The question is at which pressure the lattice parameter a of VSnS4 (Cmmm) equals 8.099 Å, to within 0.004 Å. It is answered by AM05 calculations carried out in SIESTA. Runs are available only at the following settings: 0, 0.5, 1, 1.5 and 2 GPa.

First run: setting 0 GPa, result 8.124 Å. As pressure usually shortens the lattice parameters, a value that is too high indicates on which side to continue. The next run uses 1 GPa and yields 8.078 Å. The last two results, joined by a straight line, put the target near 0.54 GPa. The run is made at 0.5 GPa, the closest available setting, and gives 8.101 Å. This value lies within the tolerance around the target of 8.099 Å, so the search stops here.

The following table lists the runs above in the order in which they were made.

| pressure (GPa) | a (Å) |
|---|---|
| 0 | 8.124 |
| 1 | 8.078 |
| 0.5 | 8.101 |